The aim is to find the strain along [010] under uniaxial stress at which MgCd2SnO4 (Amm2) has a band gap of 0.890 eV to within 0.008 eV. Each run is an r2SCAN+D3(BJ) calculation in VASP. Only -2, -1, 0, +1 and +2 % can be used as settings for the runs.

We start at -2 % and obtain 0.782 eV. Too low a value from the first run, made at the outermost setting, leaves one side to search. Running 0 % next yields 0.853 eV. A straight line through the last two results puts the target near +1.0 %. We run the nearest available setting, +1 %, and get 0.892 eV. This is within the tolerance, so the search ends after three runs.